Solving for the pressure at which NbBiTe4 (P2_1/m) reaches a target lattice parameter b

The target is a lattice parameter b of 3.7360 Å for NbBiTe4 (P2_1/m), within 0.0050 Å. The setting to vary is the pressure. Each run uses rev-vdW-DF2 in CP2K. The available settings are 0, 1, 2 and 3 GPa. No others can be used.

The first run is at 0 GPa. It gives 3.8054 Å. The value so far is too high. We know that pressure usually shortens the lattice parameters. The next setting is therefore 2 GPa. It gives 3.7501 Å. Right direction, too small a step. The next run goes further, to 3 GPa. It returns 3.7256 Å. No available setting meets the target of 3.7360 Å. It falls between the results for 2 GPa and 3 GPa. These two settings are neighbours. Neither is close enough. The nearer one is 3 GPa at 3.7256 Å. Linear interpolation puts the target near 2.6 GPa.